Identifying a crystal with a chosen maximum zone-centre phonon frequency without LO shift among crystals of space group C2

Among 13 crystals of space group C2, the aim is a maximum zone-centre phonon frequency without LO shift of 227.5 cm⁻¹ (tolerance 10.0 cm⁻¹). Candidates are calculated one by one using HSE06 in the unnamed plane-wave code. The table lists the mean nearest-neighbour distance for every candidate, taken from previous calculations.

```
candidate     mean nearest-neighbour distance (Å)
Cu4AgSn                                     2.631
Li2Al2SeS3                                  2.320
ZnCu2SiSe2S2                                2.254
Cd2Sn2AsP3                                  2.546
ZnAg2SiSe2S2                                2.312
Al2Au2SeS3                                  2.315
ZnAu2SiSe2S2                                2.290
Cd2Ge2AsP3                                  2.406
Al2Ag2SeS3                                  2.355
Li2ZnSiSe2S2                                2.271
Cu4PdSn                                     2.671
Ga2Cu2Se3S                                  2.351
Al2Cu2SeS3                                  2.296
```

Earlier results for crystals of space group C2 show that a larger mean nearest-neighbour distance mostly goes with a lower maximum zone-centre phonon frequency without LO shift, which guides the choice of candidates.

For Ga2Cu2Se3S, the first candidate, the maximum zone-centre phonon frequency without LO shift comes out as 335.0 cm⁻¹.

To lower the result, the search moves to a larger mean nearest-neighbour distance with Cd2Sn2AsP3 (2.546 Å), which gives 345.0 cm⁻¹.

The result for Cd2Sn2AsP3 moved away from the target, against the rule of thumb, so mean nearest-neighbour distance does not account for everything. To lower the result, the search moves to a larger mean nearest-neighbour distance with Cu4PdSn (2.671 Å), which gives 221.3 cm⁻¹.

This crystal meets the target of 227.5 cm⁻¹ within the tolerance, so the search stops here.